Which of 10 films with (11-20) faces reaches an ionisation energy of 4.898 eV, within 0.080 eV, is settled by calculation. With HSEsol in the unnamed plane-wave code, the candidates are treated one at a time. The geometry of each crystal comes from an earlier relaxation with PBEsol, which is a different method from the one used here.

We begin from the band gap of the candidates, available from earlier calculations and listed below.

| candidate | crystal structure | film | band gap (eV) |
|---|---|---|---|
| Al4SbAsP2(11-20) | R3m | 4.0 Å | 2.569 |
| YAlO3(11-20) | R-3c | 10.5 Å | 5.660 |
| Ga2In3As2P3(11-20) | R3m | 8.2 Å | 1.749 |
| Ga5As3P2(11-20) | R3m | 7.9 Å | 1.625 |
| Ga4Sb2AsN(11-20) | – | 8 Å, N at the surface | 0.647 |
| Pb5TeSeS3(11-20) | R3m | 4.3 Å | 2.084 |
| Al3InSb3As(11-20) | R3m | 4.3 Å | 1.363 |
| MgZn3O4(11-20) | R3m | 8.1 Å | 3.172 |
| ScZnAlO4(11-20) | R3m | 8.0 Å | 4.724 |
| Al2TeC(11-20) | R3m | 12.7 Å | 1.038 |

Earlier results for films with (11-20) faces show that those with a larger band gap mostly have a higher ionisation energy. This guides the choice of the next candidate. The search starts with YAlO3(11-20). Its ionisation energy is 7.639 eV. Too high. Following the rule of thumb, we choose Al2TeC(11-20), whose band gap of 1.038 eV is smaller, and find 4.920 eV. This crystal satisfies the search, which ends here after two runs.